Ga2TeS (single layer): band gap against share of Te replaced by Se

Task: find the share of Te replaced by Se at which the band gap of Ga2TeS (single layer) reaches 1.929 eV, within 0.060 eV. Calculations with r2SCAN in GPAW. Runs are available only at 0, 33.3, 66.7 and 100 %.

Start at 0 %. Result: 1.433 eV.
Result of the first run is below the target. That run already sat at the limit of the range, so the search can only move one way. 66.7 % gives 2.340 eV.
Estimate by straight line: 36 %. Next run at 33.3 %: 1.931 eV.
That meets the tolerance. No further runs needed.